## Solution: tuning the mean nearest-neighbour distance of ZnPt (P4/mmm) through the pressure

I search for the pressure at which the mean nearest-neighbour distance of ZnPt (P4/mmm) comes to 2.634 Å, accepting a deviation of 0.002 Å. Each run is an r2SCAN calculation in GPAW. Runs are only possible at 0, 2.5, 5 and 7.5 GPa.

The first run, at 0 GPa, gives 2.667 Å. 5 GPa is the next setting I try, because the value is too high and pressure usually brings the atoms closer together. It yields 2.645 Å. I draw a straight line through the last two results. It meets the target near 7.5 GPa, so I run at 7.5 GPa, the closest setting, and get 2.634 Å. With this I have met the target of 2.634 Å after three runs.